At which biaxial strain in the (001) plane does the effective hole mass of Rb2KInF6 (Fm-3m) come to 2.379 mₑ, within 0.008 mₑ? This was determined from r2SCAN calculations in VASP. Runs can only be performed at the following settings: 0, +1.2, +2.4 and +3.6 %.

At +2.4 %, a value of 2.353 mₑ is obtained. As the result is too low and the direction is not yet clear from one point, +3.6 % was tried as well. This gives 2.393 mₑ. No available setting reaches the target of 2.379 mₑ within tolerance. It is bracketed by the neighbouring settings +2.4 % and +3.6 %, of which +3.6 % is closer, with 2.393 mₑ. From a straight line between the two results, the target would be met at about +3.2 %.